# Finding a target density among crystals with the rock-salt structure

Question: which of these 12 crystals with the rock-salt structure reaches a density of 8.788 g/cm³, within 0.300 g/cm³? We answer it with HF in VASP, one candidate per run. The table below lists the known mean atomic mass of each candidate.

\begin{tabular}{lr}
\hline
candidate & mean atomic mass (u) \\
\hline
InTe & 121.2 \\
CdO & 64.2 \\
InPd & 110.6 \\
CdS & 72.2 \\
LiCl & 21.2 \\
CaO & 28.0 \\
MnO & 35.5 \\
HfC & 95.3 \\
CdSe & 95.7 \\
MgO & 20.2 \\
SrO & 51.8 \\
NaCl & 29.2 \\
\hline
\end{tabular}

Among crystals with the rock-salt structure, the density is mostly higher where the mean atomic mass is higher. This is known from earlier results. We choose candidates with it in mind.

1. The search begins with CdS, which gives 5.450 g/cm³.
2. The result is too low. Next comes a crystal with a higher mean atomic mass. We take InPd (110.6 u) and get 8.689 g/cm³.

The search ends here, after two runs. This is the crystal we looked for.